Runs with PBEsol in GPAW 26.7.0 were carried out on Bi4Te3S3 (single layer) to find the biaxial strain in its plane that gives an electron affinity of 5.248 eV, within 0.010 eV. Only the settings 0, +0.8, +1.6 and +2.4 % are available for the runs.

A first run was made at 0 %, giving 5.077 eV.

The first run was made at an end of the available range, and the value obtained was too low. Only settings on one side therefore remain, and +0.8 % is used next. A value of 5.161 eV is obtained.

A straight line through the last two runs reaches the target at about +1.63 %. The nearest available setting, +1.6 %, was run next and gave 5.244 eV.

This agrees with the target of 5.248 eV within the tolerance. The search is therefore completed, after three runs.

A summary of all runs is given below, arranged in the order of their execution.

| strain (%) | electron affinity (eV) |
|---|---|
| 0 | 5.077 |
| 0.8 | 5.161 |
| 1.6 | 5.244 |